The question is at which biaxial strain in the (0001) plane the density of MnSnN2 (P3m1) reaches 5.614 g/cm³, within 0.010 g/cm³. We answer it with rev-vdW-DF2 calculations in VASP 6.6.1. For this question, only the settings -1.5, -0.75, 0, +0.75 and +1.5 % are open to us in the runs.

The starting point is 0 %, with a result of 5.688 g/cm³.

Known from physics: stretching a crystal usually lowers its density. With the current value too high, the search moves to +0.75 % and obtains 5.618 g/cm³.

The target is reached within the tolerance after two runs, and the search is complete.